The goal is to find, among 9 sheets that contain zirconium, one with an ionisation energy of 6.227 eV ± 0.050 eV. Each candidate is calculated with PBE+D3(BJ) in GPAW 26.7.0. Earlier calculations give the following values of mean nearest-neighbour distance for the candidates.

```
candidate	form	mean nearest-neighbour distance (Å)
ZrHf3Se7S	2 layers	2.64
ZrHf3S8	single layer	2.55
ZrHfSe4	2 layers	2.67
ZrHfSe3S	single layer	2.61
ZrTi2SnS8	2 layers	2.45
ZrTe5	2 layers	2.89
ZrTiN2Cl2	single layer	2.23
ZrHfS4	2 layers	2.55
ZrMo2O8	single layer	1.78
```

In earlier results for sheets that contain zirconium, the ionisation energy is mostly lower where the mean nearest-neighbour distance is larger. The search relies on this within these crystals.

Starting with ZrHfSe3S, we obtain an ionisation energy of 5.637 eV. The result is below the target. We move to a smaller mean nearest-neighbour distance and try ZrTi2SnS8 (2.45 Å), which gives 6.196 eV. The search therefore ends here, with this crystal as the one sought.